Target: a minimum direct gap of 1.18 eV ± 0.01 eV for GaTlS2 (single layer), by adjusting the biaxial strain in its plane. Calculations: LDA, SIESTA 5.4.2. Runs are only possible at the settings -1, 0, +1 and +2 %.

A first run at 0 % yields 1.22 eV. The value is too high. With a single point the direction is unclear, so we try -1 %, which gives 1.26 eV. A straight line through the two latest runs hits the target near +1.0 %, so the next run is at +1 %. It gives 1.18 eV. The result lies within the tolerance, and the search ends after three runs.